The search covers 8 crystals that contain zirconium. For each candidate, GPAW calculates the band gap with WC. The target is 2.2 eV, with a tolerance of 0.1 eV. The calculations start from structures that had already been relaxed with PBEsol.

Each candidate's mean atomic mass is available before the search starts. The values are as follows.

\begin{tabular}{lr}
\hline
candidate & mean atomic mass (u) \\
\hline
ZrHfCrN3 (P3m1) & 60.62 \\
ZrTiPb2O6 (I4mm) & 64.95 \\
ZrCo2 (cubic Laves) & 69.70 \\
ZrRuSi (P-62m) & 73.46 \\
SrZr2PbO6 (Pmm2) & 57.33 \\
Li4ZrO4 (Cmcm) & 20.33 \\
BaSrZr2O6 (Pmm2) & 50.34 \\
ZrHfTi2Si4 (Pm) & 59.72 \\
\hline
\end{tabular}

For crystals that contain zirconium, earlier results show a trend. Where the mean atomic mass is higher, the band gap is mostly smaller. The choice of candidates follows this trend. The search starts with ZrCo2. The result is 0.0 eV. The value is too low. BaSrZr2O6 is calculated next, because its mean atomic mass of 50.34 u is lower. The result is 3.2 eV. A straight line through the last two results puts the target at a mean atomic mass of about 56.39 u. Among the remaining candidates, SrZr2PbO6 comes nearest, at 57.33 u. It gives 3.4 eV. For SrZr2PbO6, the value went the wrong way. The mean atomic mass alone does not determine the result. The search goes on. Since the value is too high, the next crystal needs a higher mean atomic mass. ZrTiPb2O6 has a mean atomic mass of 64.95 u. Its calculated value is 2.2 eV. The sought crystal has been found. No further candidates are checked.